# Which biaxial strain in the (0001) plane gives LuAlO3 (R3c) the wanted mean nearest-neighbour distance

At which biaxial strain in the (0001) plane does the mean nearest-neighbour distance of LuAlO3 (R3c) reach 1.9269 Å, within 0.0010 Å? We answer this with PET-MAD-S 1.6 calculations in UPET. Only the settings -0.8, 0, +0.8 and +1.6 % are available for runs.

At +1.6 %, the first calculation yields 1.9557 Å. The value so far is too high. Since stretching a crystal usually moves its atoms apart, the next run uses 0 %. It gives 1.9364 Å.

From the last two runs, a linear estimate gives roughly −0.79 %. The nearest setting is −0.8 %, with a result of 1.9273 Å. The target is reached at −0.8 %, with 1.9273 Å. This took three runs.